# Setting the density of SiO2 (P6_3/mmc) through the share of Si replaced by Sn

Target: a density of 2.0 g/cm³ for SiO2 (P6_3/mmc), within 0.1 g/cm³. The setting varied is share of Si replaced by Sn, and each run is carried out with rigid-ion Morse in LAMMPS 22 Jul 2025. Only the settings 0, 25, 50, 75 and 100 % are available for runs in this workflow.

At 75 %, the initial run yields 2.8 g/cm³. Since the value is too high and one run gives no sense of direction, 25 % is tried next. The result is 2.3 g/cm³. This moves towards the target without reaching it. Continuing in the same direction, 0 % gives 2.0 g/cm³. This lies within the tolerance, so the search ends.

A complete list of the runs, in chronological order, is given below.

| share replaced (%) | density (g/cm³) |
|---|---|
| 75 | 2.8 |
| 25 | 2.3 |
| 0 | 2.0 |